### Choosing the share of Co replaced by Rh for AlCo (CsCl type) to reach a set volume per atom

We want to find the share of Co replaced by Rh at which AlCo (CsCl type) has a volume per atom of 11.2 Å³, allowing a tolerance of 0.1 Å³. The calculations use PET-OMAD-S in UPET. The calculations are restricted to the following settings: 0, 33.3, 66.7 and 100 %.

The first run, at 100 %, gives 13.1 Å³. The starting setting was at one end of the range, and the value it produced is too high. This leaves only settings on one side to try. We therefore continue with 66.7 %, which yields 12.5 Å³. That moved in the right direction, though not far enough. Continuing to 33.3 % gives 11.9 Å³. The direction was right and the step too short. A run further on, at 0 %, gives 11.2 Å³. This lies within the tolerance, which completes the search.